**Finding a target longitudinal speed of sound among crystals of three elements**

Using r2SCAN in the unnamed code, the longitudinal speed of sound was calculated for one candidate at a time, to find which of 8 crystals of three elements reaches 5.86 km/s, within 0.08 km/s.

Below, each candidate is listed with its mean nearest-neighbour distance as found in earlier calculations.

```
candidate  structure  mean nearest-neighbour distance (Å)
ThIn4C4         I4/m                               2.2808
TiCo2Hg      Heusler                               2.5990
CdHg2S3         P3m1                               2.5566
GaIn2As3        P3m1                               2.5470
ZnCdO2          R-3m                               2.2058
YB2C2         P4/mbm                               1.7522
GaInSb2        P-4m2                               2.7180
VWC            I-4m2                               2.0088
```

Among crystals of three elements, a larger mean nearest-neighbour distance has mostly gone with a lower longitudinal speed of sound in earlier results, and the search uses this.

The search begins with GaIn2As3, which gives 4.37 km/s. Too low, so we looked for a smaller mean nearest-neighbour distance. The choice is ThIn4C4, whose mean nearest-neighbour distance is 2.2808 Å, and the result is 4.82 km/s. The value falls short, which points to a crystal with a smaller mean nearest-neighbour distance. Next is VWC (2.0088 Å), giving 5.89 km/s. The search is finished: this is the crystal that was sought, found after three runs.